**A screen of crystals that contain aluminium by Young's modulus**

To find a crystal with a Young's modulus of 274.3 GPa within 8.0 GPa among 8 crystals that contain aluminium, candidates are calculated one after another with r2SCAN in the unnamed code. Earlier calculations provide the volume per atom of all candidates, as summarized below.

| candidate | structure | volume per atom (Å³) |
|---|---|---|
| AlGaBi2 | P3m1 | 32.171 |
| Hf3Al2WC2 | P3m1 | 15.520 |
| Al2Ni3Pt3 | Fmmm | 13.005 |
| Ti3AlC | Pm-3m | 14.471 |
| Al3In3SbAs4P | Cm | 26.078 |
| Ta3AlRu2 | P4/mmm | 16.233 |
| AlCuWMo | F-43m | 14.604 |
| ZnAl2O4 | spinel | 9.415 |

For crystals that contain aluminium, earlier results link a larger volume per atom with a lower Young's modulus in most cases, which indicates where to look next. Al3In3SbAs4P comes first and gives 88.5 GPa. The value is too low, which points to a smaller volume per atom. The next candidate, Al2Ni3Pt3 at 13.005 Å³, gives 278.3 GPa. This is the crystal that matches 274.3 GPa, found after two runs.